At what pressure does the volume per atom of Ga3InSe2S2 (P3m1) reach 21.3 Å³, within 0.1 Å³? To be settled by PBE+D3(BJ) calculations in the unnamed plane-wave code. Possible settings for the runs: 0, 1.5, 3 and 6 GPa only.

Run 1, at 1.5 GPa, gives 23.2 Å³. 3 GPa next, because the value is too high and pressure lowers the volume per atom. Result: 22.4 Å³. Drawing a straight line through the last two points puts the target near 5.1 GPa. The closest setting on offer is 6 GPa. Result: 21.3 Å³. This is close enough to 21.3 Å³, so the search ends here, after three runs.

Each of the runs above appears in the following table, in chronological order.

\begin{tabular}{lr}
\hline
pressure (GPa) & volume per atom (Å³) \\
\hline
1.5 & 23.2 \\
3 & 22.4 \\
6 & 21.3 \\
\hline
\end{tabular}